This entry follows a search through 12 crystals that contain nitrogen for a bulk modulus of 124.6 GPa, within 10.0 GPa. Each candidate is calculated in turn with PET-OMat-S, using UPET. The table below lists the formation energy of each candidate, as found in earlier calculations.

\begin{tabular}{lrr}
\hline
candidate & structure & formation energy (eV/atom) \\
\hline
AlCuBrN & R3m & 0.025 \\
TiCrN2 & Imma & -1.104 \\
TaNb3As2N2 & Pmm2 & -0.577 \\
AlFe6SbN2 & Fm-3m & -0.119 \\
Al3As3N8 & Pm & -0.156 \\
Si4GePbN8 & I-4 & -0.479 \\
W3Mo2N5 & Amm2 & -0.294 \\
Hf2GeN4 & Pm & -1.030 \\
GaIn2Sb2N & P3m1 & 0.181 \\
Ta2WMoN4 & Amm2 & -0.780 \\
Mn3Co3Ni2N2 & P-4m2 & -0.112 \\
Ta7NbC2N2 & Pm & -0.744 \\
\hline
\end{tabular}

In earlier results for crystals that contain nitrogen, the ones with a higher formation energy have mostly had a lower bulk modulus. We use this to pick the next candidate. The search begins with Mn3Co3Ni2N2, at 109.1 GPa. Since that is too low, we pick Al3As3N8, whose formation energy is lower at −0.156 eV/atom. Its result is 122.4 GPa. This crystal is the one we were after, and the search ends.